Finding the biaxial strain in the (0001) plane at which Al4SbAs3 (R3m) reaches a set minimum direct gap

Question: which biaxial strain in the (0001) plane gives Al4SbAs3 (R3m) a minimum direct gap of 1.120 eV, within 0.003 eV? It is answered by runs with r2SCAN in VASP. The crystal structures were relaxed beforehand with another method, PBE. The setting must be one of -2, -1, 0, +1 and +2 %, as no other runs are possible.

Starting at 0 %, the result is 1.079 eV. Too low so far. A second run at +1 %, needed to see the direction, gives 1.031 eV.

Drawing a straight line through the last two results puts the target at about -0.9 %, so -1 % is run next and gives 1.112 eV. The last step went the right way but not far enough, so the next run is at -2 %, further on. It gives 1.119 eV. This is within the tolerance, so the search ends here.